Finding the biaxial strain in the (001) plane at which NbGa3 (I4/mmm) has a given Fermi velocity

The task is to find the biaxial strain in the (001) plane at which NbGa3 (I4/mmm) has a Fermi velocity of 3.50 ×10⁵ m/s. A deviation of 0.02 ×10⁵ m/s is allowed. Each run is a calculation with LDA, done in GPAW 26.7.0. Calculations are available only at -1.5, -0.75, 0, +0.75 and +1.5 %.

We start at −1.5 %. The result is 3.88 ×10⁵ m/s.

Since the first run sits at the end of the range and gives a value that is too high, only one direction is open. We try −0.75 %. This gives 3.73 ×10⁵ m/s.

By a linear estimate, the target is reached at about +0.40 %. We take +0.75 %, the nearest setting. The run gives 3.50 ×10⁵ m/s.

This meets the target of 3.50 ×10⁵ m/s within the tolerance. The search took three runs.